# Search among crystals with the half-Heusler structure for a given effective hole mass

Which of 12 crystals with the half-Heusler structure has an effective hole mass of 0.28 mₑ, within 0.03 mₑ? We calculate the effective hole mass for one candidate at a time with r2SCAN in the unnamed plane-wave code.

The following table gives the known band gap of the candidates. All values are from earlier calculations.

```
candidate,band gap (eV)
HfPtSi,1.45
HfRhP,1.25
CaMgGe,0.95
ScPtSb,0.75
LuNiSb,0.31
LaNiBi,0.50
ScAuGe,0.39
ThPdSn,0.43
TiNiSi,0.89
ThPtSn,0.87
TiPtSn,0.98
RbAgSe,0.80
```

In earlier results for crystals with the half-Heusler structure, the band gap and the effective hole mass mostly rise together. A larger band gap points to a larger effective hole mass. This guides the search.

1. The first candidate is ScAuGe. Its effective hole mass comes out as 0.22 mₑ.
2. The result is below the target. Next is ThPdSn, whose band gap is larger, at 0.43 eV. It gives 0.27 mₑ.

This is the one that was looked for. The search stops after two runs.